Searching crystals with the zinc-blende structure for a target band gap

G0W0@PBEsol calculations in VASP, one candidate at a time, are used to find which of 10 crystals with the zinc-blende structure has a band gap of 1.83 eV to within 0.10 eV. Geometry relaxation was done separately, with PBEsol. Already available for all candidates is the mean atomic mass:

```
candidate  mean atomic mass (u)
ZnTe                      96.49
CdS                       72.23
BSb                       66.28
CdSe                      95.69
GeC                       42.32
AgCl                      71.66
SnC                       65.36
BN                        12.41
SiC                       20.05
AlN                       20.49
```

Among crystals with the zinc-blende structure, a higher mean atomic mass has mostly gone with a smaller band gap in earlier results. The search uses this to pick candidates.

AgCl is calculated first and gives 2.59 eV. The result is too high. Moving to a higher mean atomic mass, CdSe at 95.69 u gives 1.23 eV. Below target. Next is CdS, with a lower mean atomic mass of 72.23 u: 1.88 eV. The result is close enough to 1.83 eV, and the search ends with this crystal.